At which biaxial strain in the (0001) plane does the density of Zr3HfNb2N6 (P3m1) reach 8.475 g/cm³, to within 0.008 g/cm³? We answer this with PET-OMat-S calculations in UPET 0.3.1. Runs are possible only at the following settings: -1, -0.5, 0, +0.5 and +1 %.

We start at 0 % and obtain 8.550 g/cm³. The current result is too high. We know that stretching a crystal usually lowers its density, so we move to +0.5 %, and the value there is 8.513 g/cm³. A straight line through the last two runs reaches the target at about +1.01 %. The nearest available setting is +1 %, which gives 8.475 g/cm³. That is within the tolerance, which ends the search after three runs.